## The ionisation energy of films with (001) faces that contain oxygen: a targeted search

Which of 11 films with (001) faces that contain oxygen has an ionisation energy of 8.105 eV, within 0.200 eV? The ionisation energy was calculated for one candidate at a time with PBEsol in GPAW. Before these calculations, all structures were relaxed with PBE. For each candidate, the band gap has already been calculated. These values are collected below.

```
candidate         crystal structure                    film  band gap (eV)
Si2Ge3O10(001)                    –  7 Å, Si at the surface           0.36
Zr3Ti3Se4O8(001)                  –  8 Å, Se at the surface           0.99
Ge3SO5(001)                       –  11 Å, S at the surface           1.59
Hf2Ge3O10(001)                    –  7 Å, Hf at the surface           1.33
AlGaO3(001)                    C2/m                  22.4 Å           1.50
WPbO4(001)                   I4_1/a                  12.3 Å           3.15
KIO4(001)                    I4_1/a                  13.0 Å           2.61
SiO2(001)                  P4_12_12                  12.4 Å           3.73
Ba2TiO4(001)                 I4/mmm                  13.5 Å           1.82
TaNO(001)                    P2_1/c                  10.3 Å           1.80
GeO2(001)                  P4_12_12                   9.1 Å           2.07
```

Earlier results for films with (001) faces that contain oxygen show that those with a larger band gap mostly have a higher ionisation energy. This tendency guides the choice of the next candidate.

Starting with TaNO(001), the result is 6.984 eV. To raise the result, a candidate with a larger band gap is needed. KIO4(001), at 2.61 eV, gives 7.766 eV. Linear estimate from the last two points: target at a band gap of about 2.96 eV. Closest remaining candidate: WPbO4(001), at 3.15 eV. Result: 7.347 eV. Contrary to the rule of thumb, the result for WPbO4(001) moved away from the target, so the band gap is evidently not the only factor. The search continues. The next candidate is SiO2(001), selected for its larger band gap of 3.73 eV, since the previous value was too low. Its result is 8.133 eV. This is the crystal that was looked for, and the search concludes after four runs.